At which pressure does the mean nearest-neighbour distance of SiGeO4 (Imm2) reach 1.623 Å, within 0.001 Å? This question is answered by calculations with r2SCAN in VASP 6.6.1. The setup permits calculations at 0, 2.5, 5 and 7.5 GPa, and no other values can be chosen.

The run at 2.5 GPa serves as a starting point and gives 1.627 Å.

Because the current value is too high and pressure usually brings the atoms closer together, the setting is moved accordingly. The run at 5 GPa gives 1.624 Å. With this value the target of 1.623 Å is met within the tolerance, and the search is finished.